**Finding the thickness of a film with (110) faces that gives TiPtGe (half-Heusler) the wanted mean nearest-neighbour distance**

At which thickness of a film with (110) faces does the mean nearest-neighbour distance of TiPtGe (half-Heusler) reach 2.512 Å, within 0.001 Å? I answer this question with PET-MAD-S 1.6+D3(BJ) calculations in UPET 0.3.1. The settings at which I am able to carry out runs are 6.3, 8.4, 10.5 and 12.5 Å.

At 12.5 Å the calculation gives 2.524 Å.

At the extreme setting I started from, the result was too high. With just one direction left open, 8.4 Å is next, and it gives 2.512 Å. This is within the tolerance, so the search ends here.